# Formation energy across crystals of 5 elements: a search for a target value

We search among 11 crystals of 5 elements for one with a formation energy of -0.733 eV/atom within 0.090 eV/atom, computing one candidate at a time with PBE in VASP 6.6.1.

Each candidate comes with a known mean atomic mass, as listed here:

```
candidate,mean atomic mass (u)
ZrHfTi2Si4Ge4 (C2),64
Mg3Cd3Te2SeS3 (P31m),70
CdSiGeSnO7 (P1),40
YInSiGeO7 (P1),38
BaZr2TiPb2O9 (P3m1),62
BaCaTiSnO6 (I-4),44
Zn2CdSnTe2Se2 (Cmm2),97
Cd3Pb3Te3SeS2 (Cm),124
SrCaZrTiO6 (P4/n),36
MgZnCdHgTe4 (Aem2),114
Ta2NbVC2N2 (P3m1),70
```

Among crystals of 5 elements, a higher mean atomic mass mostly goes with a higher formation energy, according to earlier results. We use this to pick the next candidate. We start with BaZr2TiPb2O9. The calculation gives -2.700 eV/atom. Too low. Next comes Cd3Pb3Te3SeS2, with a higher mean atomic mass of 124 u. We obtain -0.400 eV/atom. Drawing a straight line through the last two results, we expect the target at a mean atomic mass of about 115 u. The nearest candidate left is MgZnCdHgTe4 (114 u), which yields -0.481 eV/atom. Too high. Next comes Zn2CdSnTe2Se2, with a lower mean atomic mass of 97 u. We obtain -0.399 eV/atom. With Zn2CdSnTe2Se2 we move away from the target despite its mean atomic mass. We keep searching. To lower the result, we pick Ta2NbVC2N2, whose mean atomic mass is lower at 70 u. The calculation gives -0.677 eV/atom. With its value inside the tolerance around the target of -0.733 eV/atom, this crystal completes the search after five runs.